Finding a target surface energy among films with (11-20) faces

Among 9 films with (11-20) faces, one with a surface energy of 1.96 J/m², within 0.04 J/m², is sought. Calculations use EAM in LAMMPS, for one candidate at a time.

Earlier calculations provide the mean nearest-neighbour distance for each candidate, as listed in the table.

| candidate | crystal structure | film | mean nearest-neighbour distance (Å) |
|---|---|---|---|
| FeCo2Ni4(11-20) | R-3m | 4.9 Å | 2.464 |
| CuAg(11-20) | P3m1 | 6.9 Å | 2.562 |
| Co2Ni2Pt(11-20) | R3m | 3.9 Å | 2.474 |
| Al7Cu(11-20) | R-3m | 7.1 Å | 2.723 |
| Al7Ni(11-20) | P-6m2 | 5.7 Å | 2.651 |
| FeCo(11-20) | R-3m | 7.4 Å | 2.462 |
| AlNi(11-20) | R-3m | 5.5 Å | 2.473 |
| Al5Ni2(11-20) | R-3m | 5.6 Å | 2.510 |
| Al3Ni(11-20) | R-3m | 5.6 Å | 2.543 |

The choice follows a trend seen in earlier results for films with (11-20) faces. Those with a larger mean nearest-neighbour distance mostly have a lower surface energy.

The first candidate is Co2Ni2Pt(11-20). Its surface energy comes out at 2.39 J/m². The result is too high. We turn to a larger mean nearest-neighbour distance and choose CuAg(11-20) (2.562 Å). It yields 1.09 J/m². The last two results suggest, on a straight line, a mean nearest-neighbour distance of about 2.503 Å. So Al5Ni2(11-20) comes next, with 2.510 Å. It gives 1.37 J/m². The target was 1.96 J/m². By the data and the search rule, the wanted mean nearest-neighbour distance lies between 2.474 Å and 2.510 Å. None of the remaining candidates lies in this range. The closest was Co2Ni2Pt(11-20), at 2.39 J/m². So the search found no crystal.